The electron affinity was to come to 3.821 eV, within 0.040 eV, for one of 10 films that contain tellurium. The candidates were calculated singly with PBEsol in VASP. The table below lists the band gap of each candidate, taken from earlier calculations.

| candidate | crystal structure | film | band gap (eV) |
|---|---|---|---|
| Sc2TeSe2(100) | I-4m2 | 8.2 Å | 0.302 |
| Mg6Te5Se(10-10) | P-3m1 | 3.6 Å | 0.413 |
| HgPbTeS(11-20) | R3m | 9.6 Å | 1.124 |
| Mg3HgTe2S2(11-20) | P3m1 | 6.5 Å | 2.046 |
| ZnCdTe2(11-20) | P3m1 | 8.8 Å | 1.839 |
| Sc2GeTe4(100) | I-4m2 | 5.8 Å | 0.666 |
| Mg4TeSe3(010) | Cm | 4.3 Å | 2.952 |
| Mg3ZnCd2Te6(010) | Cm | 13.6 Å | 1.766 |
| TlMo3Te3(0001) | P6_3/m | 9.1 Å | 0.151 |
| LiGaTe2(11-20) | R3m | 6.5 Å | 1.039 |

The candidates were ordered using earlier results for films that contain tellurium: in those, a larger band gap mostly meant a smaller electron affinity.

The search began with Sc2GeTe4(100), which gave 4.293 eV. The result was too high. Next came HgPbTeS(11-20), with a larger band gap of 1.124 eV, which gave 3.964 eV. Since the value exceeded the target, Mg3ZnCd2Te6(010), with its larger band gap of 1.766 eV, was taken next, giving 3.757 eV. No untried candidate was found with a band gap between 1.124 eV and 1.766 eV, the range in which the results and the search rule placed the wanted crystal. The nearest value recorded was 3.757 eV, for Mg3ZnCd2Te6(010). The search was closed at that point.